The question here was which of the 12 crystals that contain silver reaches a maximum zone-centre phonon frequency without LO shift of 3482 cm⁻¹ to within 30 cm⁻¹. I used MACE-MPA-0 in MACE 0.3.16 and calculated the candidates one after the other.

The following table shows the mean nearest-neighbour distance of the candidates, as known from earlier calculations.

<table>
<tr><th>candidate</th><th>structure</th><th>mean nearest-neighbour distance (Å)</th></tr>
<tr><td>EuAgPdAs2</td><td>P4/nmm</td><td>2.7174</td></tr>
<tr><td>Ca2GaAgTe4</td><td>I-42m</td><td>2.8178</td></tr>
<tr><td>KAgIBr</td><td>R3m</td><td>3.0979</td></tr>
<tr><td>AgPd2Sn</td><td>Pmm2</td><td>2.8312</td></tr>
<tr><td>CuAg7</td><td>Fm-3m</td><td>2.9076</td></tr>
<tr><td>Ti4Ag3Ir</td><td>P4/mmm</td><td>2.7502</td></tr>
<tr><td>GaAgO2</td><td>I-42d</td><td>2.0100</td></tr>
<tr><td>Ni4CuAg7Sn4</td><td>Pm</td><td>2.7009</td></tr>
<tr><td>CoCu2Ag</td><td>P6/mmm</td><td>2.5399</td></tr>
<tr><td>CoAgC2</td><td>Amm2</td><td>1.7522</td></tr>
<tr><td>CuAgH2O2</td><td>P-4m2</td><td>1.4350</td></tr>
<tr><td>Mg2AlAgS4</td><td>I-42m</td><td>2.3603</td></tr>
</table>

Since earlier results for crystals that contain silver show that a larger mean nearest-neighbour distance mostly means a lower maximum zone-centre phonon frequency without LO shift, I used the mean nearest-neighbour distance to decide where to look next.

1. My first calculation was for CoCu2Ag, with a result of 310 cm⁻¹.
2. Because the result was too low, I looked for a smaller mean nearest-neighbour distance and chose CuAgH2O2 at 1.4350 Å. I got 3484 cm⁻¹.

That meets the target of 3482 cm⁻¹ within the tolerance, so this is the crystal I wanted, found after two runs.